## Finding the share of Hf replaced by Zr at which Hf3AlN (Cmcm) reaches a chosen lattice parameter a

For Hf3AlN (Cmcm), the question is what share of Hf replaced by Zr gives a lattice parameter a of 3.2873 Å, within 0.0030 Å. Runs at different settings were calculated in the unnamed plane-wave code with PBEsol. It should be kept in mind that runs are possible only at 0, 33.3, 66.7, 83.3 and 100 %.

At 66.7 %, the first calculation gives 3.3240 Å. The value is above the target. Since a single run does not show the direction, a second run at 0 % is needed, and it gives 3.2877 Å. This result is close enough to the target of 3.2873 Å, and the search stops after two runs.